We run GPAW 26.7.0 with GLLB-SC on Zr2SiGeO8 (I-4) and change the biaxial strain in the (110) plane until the band gap lands on 6.77 eV, within 0.02 eV. We don't relax the structures in these runs. That step uses PBE, a different method, and happens first. The settings we can actually compute are -1.5, 0, +1.5 and +3 %, and that is the full list.

We begin with 0 %, which gives 6.94 eV. That is too high, and one run doesn't tell us which way to go, so we try +3 % next, which gives 6.56 eV. The linear estimate from the last two runs puts the target at about +1.3 %. So we go to +1.5 %, the nearest setting we have, which gives 6.76 eV. Close enough: the result sits within the tolerance, so the search ends here.